Screening crystals of three elements for a target Young's modulus

The search covers 15 crystals of three elements for a Young's modulus of 69.9 GPa ± 10.0 GPa. Each candidate is calculated separately with PBEsol in the unnamed plane-wave code. For each candidate, the volume per atom is available from earlier calculations. The values are as follows.

```
candidate	volume per atom (Å³)
HfVS4 (P2_1/m)	17.44
Fe2Co3Ni3 (Fmmm)	10.58
Nb2W2C3 (I4/mmm)	11.77
Ni2SiGe (Pmm2)	12.05
TiTa3N2 (P3m1)	12.91
ZnNiPb2 (P-3m1)	20.66
Ti2Al5W (P4/mmm)	15.36
Sc2GeTe (R-3m)	22.43
HfTaSi (Ima2)	16.85
Cd2HgS3 (P3m1)	24.91
TiVO4 (I-4m2)	10.92
Sc2GeS (R-3m)	18.65
NbVO4 (Pmn2_1)	11.80
Si3SnC2 (Cm)	14.98
ZrNbN2 (P4/nmm)	11.15
```

Earlier results for crystals of three elements show that those with a larger volume per atom mostly have a lower Young's modulus. This guides the choice of the next candidate.

First run: HfTaSi, giving 303.0 GPa.

To bring the value down, Cd2HgS3 (volume per atom 24.91 Å³, so larger) is tried: 46.8 GPa.

The value is too low. ZnNiPb2, whose volume per atom is smaller at 20.66 Å³, gives 74.0 GPa.

This is close enough to 69.9 GPa. The crystal sought has been found after three runs.